# Search among crystals of space group R3 for a target minimum direct gap

Target: a minimum direct gap of 3.56 eV, within 0.05 eV. Candidates: 11 crystals of space group R3. Each is calculated in turn with PBE in GPAW. For each candidate, the mean nearest-neighbour distance was calculated earlier. The table below collects these values.

```
candidate,mean nearest-neighbour distance (Å)
LuTaPb2O6,2.1171
HfZn2PbO6,2.0380
Mg2SiSnO6,1.9011
ScAl2GaS6,2.4220
LaYCr2O6,2.0486
Ti2ZnGeO6,1.9415
HfZn2SnO6,2.0178
HfZn2GeO6,1.9592
Si3Ge,2.3797
Ti2CdGeO6,1.9708
Al2GeSnO6,1.9581
```

Guide for the search: earlier results for crystals of space group R3. In these, the minimum direct gap is mostly smaller where the mean nearest-neighbour distance is larger. The first calculation is for Si3Ge. The result is 0.64 eV. Too low. The next pick is Mg2SiSnO6, whose mean nearest-neighbour distance is smaller, at 1.9011 Å. It gives 3.57 eV. This crystal is the one sought. The search ends after two runs.